We searched 9 crystals of four elements for a minimum direct gap of 1.4 eV within 0.1 eV, running r2SCAN in VASP 6.6.1 on one candidate at a time. The table gives the mean atomic mass of each candidate, known in advance.

```
candidate         mean atomic mass (u)
LaZnPO (R-3m)                     62.8
Al2GaInP4 (R3m)                   45.3
Li2BiSbO6 (P4/m)                  44.1
Ba2SrTi3O9 (Pm)                   43.3
ZnHg2PbS4 (R3m)                  100.2
K2NaAlF6 (Fm-3m)                  24.2
SrCaAsI (Pmm2)                    82.4
Ag2GePbS4 (Ama2)                  78.0
Hg2Pb6Se5S3 (Pm)                 133.5
```

The choice was guided by earlier results for crystals of four elements: a higher mean atomic mass mostly went with a smaller minimum direct gap.

We started with Al2GaInP4, which gave 1.7 eV. The result was above the target, so LaZnPO came next, at a higher mean atomic mass of 62.8 u. It gave 1.5 eV. With this result the crystal was identified, and the search was complete.